For VRuBi2O6 (P4/mmm), which pressure brings the density to 9.56 g/cm³? We accept a result within 0.03 g/cm³. Calculations are done with PBEsol, using the unnamed code. The setting is limited to a fixed set. It can take 0, 4, 8 and 12 GPa, and nothing in between.

The search begins at 8 GPa, where the value is 9.74 g/cm³.

The value so far is too high. Since pressure raises the density, the next setting is 4 GPa. It gives 9.57 g/cm³. That is close enough to 9.56 g/cm³. We stop here.